For 8 crystals of the Cu3Au type, the task is to find one whose shear modulus equals 15 GPa within 1 GPa, by calculating the shear modulus of single candidates in the chgnet package with CHGNet 0.3.0. The following values of mean nearest-neighbour distance were taken from earlier calculations on the candidates.

| candidate | mean nearest-neighbour distance (Å) |
|---|---|
| ZnPt3 | 2.781 |
| Ni3Si | 2.472 |
| Cu3Pd | 2.625 |
| ZnAg3 | 2.898 |
| GaNi3 | 2.527 |
| MnPt3 | 2.783 |
| InPt3 | 2.864 |
| Pt3Pb | 2.922 |

In earlier results for crystals of the Cu3Au type, the mean nearest-neighbour distance and the shear modulus mostly move in opposite directions: a larger mean nearest-neighbour distance goes with a lower shear modulus. This trend is used in selecting the next candidate.

MnPt3 was calculated first and yielded 22 GPa. To bring the value down, the search moved to a larger mean nearest-neighbour distance: ZnAg3, with 2.898 Å, gave 15 GPa. This is within the tolerance of the target, so this crystal is the one sought, and the search was ended after two runs.